At which strain along [0001] under uniaxial stress does the mean nearest-neighbour distance of Hf2Ti2C3N (R-3m) reach 2.228 Å, within 0.001 Å? Calculations with PBE in VASP 6.6.1 answer this. Calculations are available only at the following settings: -3, -1.5, 0, +1.5 and +3 %.

We start at −3 % and obtain 2.212 Å. The value so far is too low. Since stretching a crystal usually moves its atoms apart, the next setting should lie on the side this indicates, so we try −1.5 %. It gives 2.217 Å. A straight line through the last two runs reaches the target at about +1.8 %. The nearest available setting is +1.5 %, which gives 2.228 Å. This lies close enough to the target, and we stop here.